This section determines, by PBEsol calculations in VASP 6.6.1, the biaxial strain in the (001) plane for which the Fermi velocity of NaSb (P4/mmm) is 11.561 ×10⁵ m/s, within 0.030 ×10⁵ m/s. The admissible settings for a run are limited to -1, 0, +1 and +2 %.

At +2 %, the first run yields 11.375 ×10⁵ m/s. The value from the first run was too low, and that run already used an extreme setting. So the search can only go one way. +1 % comes next and gives 11.567 ×10⁵ m/s.

This result lies within the tolerance, and the search ended. By interpolation between the calculated points, the setting for exactly 11.561 ×10⁵ m/s is about +1.03 %.